The task is to find the pressure at which ZrB2 (P6/mmm) has a mean nearest-neighbour distance of 2.0447 Å, within 0.0010 Å, using PBEsol calculations in VASP. Not every setting is open to calculation. Runs can be carried out at 0, 2.5, 5, 7.5 and 10 GPa only.

The search opens at 0 GPa, with a result of 2.0580 Å.
It is well established that pressure usually brings the atoms closer together. Given that the current value is too high, 5 GPa is the natural next choice, and it yields 2.0452 Å.
Close enough: the search is complete.